This section finds the thickness of a film with (11-20) faces at which LiAlS2 (R3m) has an ionisation energy of 6.162 eV, within 0.010 eV. The runs use PBEsol in GPAW. Values can be obtained at 5.6, 7.5, 9.4 and 11.3 Å, but not in between.

A first run is made at 11.3 Å. The result is 5.944 eV.

Too low a result at the end of the range leaves only one direction open. The first run gave such a result. The next run therefore uses 7.5 Å. It yields 6.114 eV.

The value moved toward the target but did not reach it. So the next run is at 5.6 Å, further along. It gives 6.167 eV.

This meets the target of 6.162 eV within the tolerance. The search is complete.